We look for a crystal among 9 crystals that contain selenium with a band gap of 1.387 eV. A result within 0.050 eV counts. Each candidate is calculated on its own with PBEsol in Elk 10.4.9. The structures used here come from an earlier relaxation with HSE06.

The table below gives the known mean atomic mass of every candidate.

```
candidate     structure  mean atomic mass (u)
AlGaAu2Se4          I-4                   101
NaAsSe2             R3m                    64
ScCuSe2            R-3m                    67
LiAsSe2             R3m                    60
AlGaCu2Se4          I-4                    67
CuBSeS       I2_12_12_1                    46
CuBSe2            I-42d                    58
MgSe        zinc blende                    52
GeSe2             I-42d                    77
```

Among crystals that contain selenium, a higher mean atomic mass mostly goes with a smaller band gap. This is known from earlier results. It guided my choice.

1. The first candidate is ScCuSe2. Its band gap comes out as 0.837 eV.
2. That value is too low. We move to a lower mean atomic mass and take CuBSe2, whose mean atomic mass is 58 u. The result is 1.354 eV.

This is within the tolerance. So this crystal is the one, found after two runs.